Question: at which share of O replaced by S does the density of ZnO (rock salt) reach 6.25 g/cm³, within 0.10 g/cm³? Calculations with AM05 in SIESTA 5.4.2 are used to find out. Runs can be done only at 0, 25, 50, 75 and 100 %.

Beginning with 100 %, the value comes out at 5.13 g/cm³. First run used the outermost setting, and the value was too low. That leaves settings on one side only. Next: 75 %, which gives 5.42 g/cm³. Straight-line estimate: 3 %. The run at 0 %, nearest to it, yields 7.08 g/cm³. Results at 0 % and 75 % lie on either side of the target. Next, 50 %: 5.77 g/cm³. A straight line through the last two runs reaches the target at about 32 %. The nearest available setting is 25 %, which gives 6.29 g/cm³. Close enough to 6.25 g/cm³. Stopped after five runs.

Each run from the steps above appears here in sequence.

```
share replaced (%)	density (g/cm³)
100	5.13
75	5.42
0	7.08
50	5.77
25	6.29
```